## Finding the strain along [111] under uniaxial stress that sets the uniaxial stress of RuW7 (Im-3m)

Which strain along [111] under uniaxial stress brings the uniaxial stress of RuW7 (Im-3m) to 6.0 GPa? We accept results within 0.6 GPa. Each run is done with VASP at the PBEsol level. Runs can be done at -1.6, -0.8, +0.8 and +1.6 % and nowhere else. Any answer has to come from one of these settings.

At +0.8 %, the first calculation gives 3.0 GPa. The search stands at a value that is too low. It is known that more stretching needs more tensile stress. Following that, the next setting is +1.6 %. It gives 5.9 GPa. This matches 6.0 GPa within the tolerance. No further runs are needed.